**Search over pressure for a prescribed density in NbInS4 (R-3m)**

Calculations with PBEsol in VASP were used to find the pressure that brings the density of NbInS4 (R-3m) to 4.7 g/cm³ within 0.1 g/cm³. Within this data set, the setting takes the values 0, 5, 10 and 20 GPa only.

Starting at 10 GPa, the calculation gives 5.2 g/cm³. The value obtained so far is too high, and pressure raises the density. The search therefore moved to 5 GPa, where the result is 5.0 g/cm³. The last two results, connected by a straight line, meet the target at about −2.5 GPa. At 0 GPa, the closest available setting, the result is 4.7 g/cm³. The run at 0 GPa gives 4.7 g/cm³, which meets the target of 4.7 g/cm³. The search required three runs.